Which of the 12 crystals of space group P-3m1 has a maximum zone-centre phonon frequency without LO shift of 675.94 cm⁻¹, to within 20.00 cm⁻¹? The maximum zone-centre phonon frequency without LO shift is calculated for one candidate at a time with PET-OMAD-S in UPET 0.3.1. For reference, the table below lists the bulk modulus of every candidate, taken from earlier calculations.

\begin{tabular}{lr}
\hline
candidate & bulk modulus (GPa) \\
\hline
Hf4Ta2CN5 & 261 \\
SrAl2C2 & 115 \\
Mg3As2 & 54 \\
SnPb2Te2S & 47 \\
Al2GaN3 & 265 \\
NbGaC2 & 173 \\
In6Sb5P & 55 \\
GaIn2S3 & 53 \\
InCu2Au & 113 \\
Sn3Te2S & 49 \\
ZrTiMo4N6 & 310 \\
CaMg2Bi2 & 35 \\
\hline
\end{tabular}

In earlier results for crystals of space group P-3m1, crystals whose bulk modulus is higher mostly have a maximum zone-centre phonon frequency without LO shift that is higher as well. This trend steers the search.

The search starts with SrAl2C2. Its maximum zone-centre phonon frequency without LO shift comes out at 542.90 cm⁻¹.

The last result is short of the target, so the search moves to NbGaC2, which has a higher bulk modulus (173 GPa). It returns 668.33 cm⁻¹.

With this result inside the tolerance, the crystal sought has been found.